## Finding the biaxial strain in the (100) plane that gives HfTiCN (P4/mmm) a chosen Fermi velocity

At what biaxial strain in the (100) plane does the Fermi velocity of HfTiCN (P4/mmm) reach 6.60 ×10⁵ m/s, to within 0.01 ×10⁵ m/s? We answer this with calculations using WC in FLEUR. The crystal structures used here had been relaxed beforehand with r2SCAN. We can carry out runs at -2.4, -1.6, -0.8 and 0 % and at no other settings.

Our first calculation is made at 0 %. It gives 6.44 ×10⁵ m/s. An extreme setting was used first, and it produced a value below what we want. The search can only go one way from there. The next run, with -1.6 %, gives 6.57 ×10⁵ m/s. The last step went the right way but not far enough, so we go on to -2.4 %. This gives 6.60 ×10⁵ m/s. This result lies within the tolerance, which completes the search.